Goal: find the share of P replaced by Bi at which PtP2 (Pa-3) has a lattice parameter a of 6.8518 Å within 0.0500 Å, using PET-OMat-S calculations in UPET. At settings other than 0, 25, 62.5, 75 and 100 %, no runs can be done.

A first calculation at 0 % returns 5.7465 Å. With the first run at a limit of the range and its value too low, the remaining choices all lie on one side. The run at 25 % yields 6.0401 Å. From the last two results, a straight line suggests roughly 94 %. The nearest choice is 100 %, which gives 6.8374 Å. The target of 6.8518 Å is met within the tolerance, and the search is complete after three runs.

Each run named in the text is listed here, earliest first.

| share replaced (%) | a (Å) |
|---|---|
| 0 | 5.7465 |
| 25 | 6.0401 |
| 100 | 6.8374 |